### Determination of the share of Te replaced by S at which WMoTe4 (single layer) attains a target mean nearest-neighbour distance

It was to be determined at which share of Te replaced by S the mean nearest-neighbour distance of WMoTe4 (single layer) comes to 2.5362 Å within 0.0100 Å. Calculations were performed with SIESTA at the optB88-vdW level. No runs can be carried out except at 0, 25, 50, 75 and 100 %.

A first calculation was made at 100 %, yielding 2.4381 Å.
A value below the target was obtained in the first run, which used a setting at one end of the range. The search is therefore continued on the one remaining side, with 75 %. The result is 2.4973 Å.
According to a straight line through the last two runs, the target lies at about 59 %. The closest setting available, 50 %, gave 2.5667 Å.
No setting is found that meets the tolerance. The results for the neighbouring settings 50 % and 75 % enclose the target of 2.5362 Å without reaching it closely enough. The best result, 2.5667 Å, is recorded for 50 %. Linear interpolation gives about 61 % as the point where the target would be met.

The complete sequence of runs is given in the following table.

<table>
<tr><th>share replaced (%)</th><th>mean nearest-neighbour distance (Å)</th></tr>
<tr><td>100</td><td>2.4381</td></tr>
<tr><td>75</td><td>2.4973</td></tr>
<tr><td>50</td><td>2.5667</td></tr>
</table>